### Screening crystals that contain oxygen for a given mean nearest-neighbour distance

The aim is to find, among 10 crystals that contain oxygen, a crystal with a mean nearest-neighbour distance of 2.56 Å, to within 0.01 Å. Each candidate is calculated in turn with MACE-MPA-0 in MACE.

Each candidate's mean atomic mass is known in advance. The table gives it.

```
candidate           mean atomic mass (u)
HfRuPb2O6 (P4mm)                    79.0
CuScO2 (P4/mmm)                     35.1
ScAlSb2O6 (R3m)                     41.1
SrEu3O4 (Pm-3m)                     75.9
KNb2BiO6 (Pmm2)                     53.0
Zn2SiSnO6 (R3)                      37.4
Ba3Ta2NiO9 (P-3m1)                  65.1
Ce2YScO6 (P3m1)                     51.0
Na2CdSe2O6 (R-3m)                   37.5
Sr2NbSbO6 (I4/m)                    48.6
```

Within crystals that contain oxygen, earlier results link a higher mean atomic mass to a larger mean nearest-neighbour distance in most cases. I let this steer the search. Starting with CuScO2, I obtain 2.05 Å. That is too low, so I turn to a crystal with a higher mean atomic mass: SrEu3O4, at 75.9 u. It gives 2.56 Å. This is the crystal I was looking for, so the search ends here.